### Locating a crystal with a given band gap among crystals of space group P1

For 17 crystals of space group P1, a band gap of 3.093 eV is sought, within 0.100 eV. One candidate at a time is calculated, using PBEsol in VASP. The formation energy of each candidate is known from earlier calculations. The values are listed below.

```
candidate      formation energy (eV/atom)
YSc2InN4                          -1.4263
YSc2In2N5                         -1.1144
AlIn3Bi2P2                        -0.0292
Ga3InS6                           -0.6524
Zn4Cd6Te3SeS6                     -0.5599
Na3LiB4O8                         -2.3058
KNaLi6Pb2O8                       -1.5906
Na2CaZrO4                         -2.7232
MgZn3Si4N8                        -1.0302
Sc3AlGa4O12                       -2.6779
Si10Ge5C                           0.1078
Ga6Sb2As3P                        -0.2401
Li4GeSn3N4O4                      -1.0731
In4Cu4TeSe3S4                     -0.3920
ZnCd2HgS4                         -0.5413
Zn4Sn4Sb2AsP5                     -0.1091
Sc3Al2InN6                        -1.3676
```

The choice is guided by earlier results for crystals of space group P1. In these, a higher formation energy mostly went with a smaller band gap.

For Li4GeSn3N4O4, taken first, a band gap of 1.837 eV is found. This is too low. So a crystal with a lower formation energy is taken next: KNaLi6Pb2O8, with -1.5906 eV/atom. It gives 1.539 eV. The result for KNaLi6Pb2O8 does not follow the rule of thumb. It is further from the target. More than the formation energy must matter. The search continues. To bring the value up, a crystal with a lower formation energy is needed. Na2CaZrO4, with a formation energy of -2.7232 eV/atom, gives 3.421 eV. A linear estimate points to a formation energy of about -2.5258 eV/atom. Among the remaining crystals, Sc3AlGa4O12 is closest (-2.6779 eV/atom). For it, 3.081 eV is found. This crystal is accordingly the one looked for, and no further crystals are examined.